# A crystal with the wanted formation energy among crystals of four elements

Which of these 15 crystals of four elements has a formation energy of -2.611 eV/atom, within 0.100 eV/atom? I calculated the formation energy one candidate at a time with PBE in VASP.

The table lists the mean nearest-neighbour distance of each candidate, known from previous calculations.

```json
[
  {"candidate": "Nb2InCoS2 (Pm)", "mean nearest-neighbour distance (Å)": 2.3486},
  {"candidate": "Hf3Nb5C5N3 (Amm2)", "mean nearest-neighbour distance (Å)": 2.2299},
  {"candidate": "ZrHfTi2O8 (P422)", "mean nearest-neighbour distance (Å)": 1.9314},
  {"candidate": "LuYNb2O8 (P1)", "mean nearest-neighbour distance (Å)": 2.0183},
  {"candidate": "Zn2Cd2TeSe3 (Pmm2)", "mean nearest-neighbour distance (Å)": 2.5702},
  {"candidate": "SnPbAsP (R3m)", "mean nearest-neighbour distance (Å)": 2.7183},
  {"candidate": "Sr2ZrHfO6 (P4/mcc)", "mean nearest-neighbour distance (Å)": 2.1978},
  {"candidate": "Mg8As4BrCl3 (R-3m)", "mean nearest-neighbour distance (Å)": 2.7301},
  {"candidate": "BaZrAg2Te4 (Cmm2)", "mean nearest-neighbour distance (Å)": 2.8484},
  {"candidate": "LuSc2BiO6 (R32)", "mean nearest-neighbour distance (Å)": 2.1309},
  {"candidate": "MgZn4GeO6 (P3m1)", "mean nearest-neighbour distance (Å)": 2.0121},
  {"candidate": "ScAlIn2N4 (I-42m)", "mean nearest-neighbour distance (Å)": 2.0128},
  {"candidate": "TiCdSi2O7 (C2)", "mean nearest-neighbour distance (Å)": 1.7183},
  {"candidate": "Ta3NbAs4O20 (Pm)", "mean nearest-neighbour distance (Å)": 1.7589},
  {"candidate": "VAu3Se3S (R3m)", "mean nearest-neighbour distance (Å)": 2.4041}
]
```

Past results on crystals of four elements point one way. A larger mean nearest-neighbour distance usually comes with a higher formation energy, and that helps decide what to try. First candidate: Hf3Nb5C5N3. Its formation energy comes out at -1.013 eV/atom. The result is above the target, so the next candidate should have a smaller mean nearest-neighbour distance. Ta3NbAs4O20 has 1.7589 Å and comes out at -2.019 eV/atom. Too high. Going to a smaller mean nearest-neighbour distance, I picked TiCdSi2O7 (1.7183 Å), which gives -2.546 eV/atom. So this crystal is the one, and no further candidates need checking.